The question is which strain along [11-20] under uniaxial stress brings the density of ScZnGaO4 (R3m) to 4.988 g/cm³, within 0.006 g/cm³. Calculations with PBE in VASP answer it. The available settings are -4.5, -3, -1.5 and 0 %. No others can be run.

The search starts at 0 %. The result is 4.946 g/cm³. So far the result is too low. Since stretching a crystal usually lowers its density, the next setting is -1.5 %. It gave 4.972 g/cm³. A straight line through the last two results points to roughly -2.4 %. The next run uses -3 %, the nearest setting. It yields 5.001 g/cm³. The search ends without a match. The target of 4.988 g/cm³ lies between the results for -3 % and -1.5 %. Both results fall outside the tolerance. -3 % comes closest, with 5.001 g/cm³. Linear interpolation puts the target at about -2.3 %.

The runs are collected below. They are listed in the order they were carried out.

| strain (%) | density (g/cm³) |
|---|---|
| 0 | 4.946 |
| -1.5 | 4.972 |
| -3 | 5.001 |